Which of 12 crystals that contain lithium has a refractive index of 1.95, within 0.03? The refractive index is calculated with LDA in VASP, one candidate at a time. The candidates and their minimum direct gaps, as obtained in earlier calculations:

```
candidate,minimum direct gap (eV)
LiO (P6_3/mmc),2.209
Li2SeO3 (Cc),3.948
LiF (zinc blende),7.930
Li2SiO3 (Cmc2_1),5.678
NaLi2As (Heusler),1.847
Li2NbBiO6 (R3),1.681
Li3ClO (Pm-3m),4.694
BaLiH3 (cubic perovskite),2.407
Li3N (P6_3/mmc),2.099
LiNbO3 (R3c),3.474
SrLi2GeS4 (I-42m),1.876
Li2TeO3 (Cc),3.052
```

Among crystals that contain lithium, a larger minimum direct gap has mostly gone with a lower refractive index in earlier results, and the search uses this.

Li2NbBiO6 comes first and gives 2.37. The result is above the target. We move to a larger minimum direct gap and take LiNbO3 (3.474 eV), which gives 2.37. Above the target. Next is Li3ClO, whose minimum direct gap is larger at 4.694 eV, with a result of 1.82. The linear estimate is a minimum direct gap of about 4.406 eV. Of the remaining candidates, Li2SeO3 comes closest with 3.948 eV, and it gives 1.85. No crystal was found. Judging by the results and the search rule, the minimum direct gap should lie between 3.474 eV and 3.948 eV, yet every remaining candidate falls outside this interval. Closest was Li2SeO3, with 1.85.